### Tuning the lattice parameter a of Si3Ge (R3m) by pressure

The aim here is a lattice parameter a of 3.861 Å for Si3Ge (R3m), accurate to 0.003 Å, and the setting to vary is the pressure. All runs use PET-OMAD-S in UPET 0.3.1. It is worth stating the constraint explicitly: the only settings available for runs are 0, 1, 2, 3 and 4 GPa.

A first run at 0 GPa yields 3.877 Å.
The value so far is too high. Since pressure usually shortens the lattice parameters, the next setting should lie on the side this indicates, and so we take 1 GPa, which gives 3.862 Å.
That lies within the tolerance of the target, so the search ends here.